Problem: which of 15 point defects in crystals that contain tungsten has a change in volume per atom of -0.78 %, within 0.09 %? The change in volume per atom is calculated for one candidate at a time with EAM in LAMMPS. Here are the candidates together with their distance to the site's neighbours, taken from earlier calculations.

```
candidate,crystal structure,defect,mean distance to neighbours (Å)
WMo4,C2/m,6.25% Ta,2.738
W2Mo,I4/mmm,"Fe-doped, cell of 27 atoms",2.708
WMo,Pmmm,12.5% Zr,2.776
W,bcc,"Pb-doped, cell of 54 atoms",2.858
FeW3,Fm-3m,"Cu-doped, cell of 32 atoms",2.638
W7Mo,C2/m,"Ta-doped, cell of 24 atoms",2.747
W3Mo4,R3m,"Ta-doped, cell of 28 atoms",2.739
Ta5W4Mo,P4/mmm,"Zr-doped, cell of 40 atoms",2.833
W3Mo2,I4/mmm,"Ta-doped, cell of 25 atoms",2.742
TiW7,Cmmm,14.3% Ta,2.779
TaWMo2,P2/m,25% Zr,2.804
Ta3WMo2,Amm2,12.5% Ag,3.000
Al5CuW2,Cmmm,"Ni-doped, +1.6% biaxial strain in the (110) plane, cell of 32 atoms",2.745
TaW5Mo2,Pm,"Fe-doped, cell of 32 atoms",2.702
WMo3,Cmmm,3.7% Ta,2.738
```

For point defects in crystals that contain tungsten, a larger distance to the site's neighbours mostly goes with a larger change in volume per atom, as earlier results show. We use this to choose. To start, we take Ta-doped W3Mo4, which gives 0.30 %. To bring the value down, Cu-doped FeW3 is calculated (distance to the site's neighbours 2.638 Å, smaller): -0.71 %. This is the crystal we were looking for, so the search ends.